This search examines 12 crystals of space group Cmm2 that contain germanium for a maximum zone-centre phonon frequency without LO shift of 391.9 cm⁻¹, with a tolerance of 20.0 cm⁻¹. Each candidate is calculated individually with PBEsol, using the unnamed plane-wave code. The candidates and their mean nearest-neighbour distance, as known from earlier calculations, are given in the table below.

```
candidate  mean nearest-neighbour distance (Å)
HfSiGe2O8                               1.8533
Hf2SiGeO8                               1.8726
ZrSiGe2O8                               1.8543
SiGePb2O8                               1.8923
SiGe2PbO8                               1.8606
TiNbSiGe                                2.5576
SiGeSn2O8                               1.8733
Zr2SiGeO8                               1.8739
Si5GeSn2                                2.4396
TiVSiGe                                 2.4966
HfTiSiGe                                2.6122
WSiGe2O8                                1.8524
```

Since earlier results for crystals of space group Cmm2 that contain germanium show a lower maximum zone-centre phonon frequency without LO shift mostly where the mean nearest-neighbour distance is larger, the candidates are chosen with this in view. For Hf2SiGeO8, the first candidate, the maximum zone-centre phonon frequency without LO shift comes out as 835.4 cm⁻¹. Since the result is too high, the search moves to a larger mean nearest-neighbour distance. The candidate TiNbSiGe, whose mean nearest-neighbour distance is 2.5576 Å, gives 382.6 cm⁻¹. For TiNbSiGe the result is 382.6 cm⁻¹, sufficiently close to 391.9 cm⁻¹, and the search concludes after two runs.